The aim is to find the pressure at which the lattice parameter a of Al3Cu2Ru5 (P2/m) equals 6.5058 Å to within 0.0080 Å. Calculations were performed with PBEsol in VASP. Within this data set, the setting takes the values 0, 5, 10, 15 and 20 GPa only.

At 0 GPa, the first calculation yields 6.5939 Å. The value obtained so far is too high, and pressure usually shortens the lattice parameters. The search therefore moved to 5 GPa, where the result is 6.5494 Å. A straight line through the last two runs reaches the target at about 9.9 GPa. The nearest available setting is 10 GPa, which gives 6.5082 Å. This is within the tolerance, and the search ends after three runs.

The complete set of runs, in the order performed, is given in the following table.

| pressure (GPa) | a (Å) |
|---|---|
| 0 | 6.5939 |
| 5 | 6.5494 |
| 10 | 6.5082 |